Among 12 crystals that contain tungsten, one with a formation energy of -2.09 eV/atom ± 0.07 eV/atom is sought. Each candidate is calculated in turn, using rev-vdW-DF2 in VASP 6.6.1. Earlier calculations give the following values of volume per atom for the candidates.

```
candidate	structure	volume per atom (Å³)
VWP2I2	P-6m2	21.89
Re2W2Se7S	P3m1	20.03
WSiSnO6	R3	13.09
NbW3Se8	Pmm2	20.85
WMo2SnS8	P-6m2	18.94
WMoO6	Amm2	12.73
NbWSe2S2	Pm	19.91
WSnS4	P3m1	20.52
Cu2WS4	I-42m	21.13
WSiC2O8	P3	18.31
WMo3Te2S6	Pm	19.87
W2TeSe3	Pmn2_1	21.86
```

Earlier results for crystals that contain tungsten show that those with a larger volume per atom mostly have a higher formation energy. This guides the choice of candidates. The first candidate is NbW3Se8, with a formation energy of -0.63 eV/atom. Above target. WSiSnO6, whose volume per atom is smaller at 13.09 Å³, gives -2.08 eV/atom. With a target of -2.09 eV/atom, this crystal meets the criterion, and no further crystals are needed.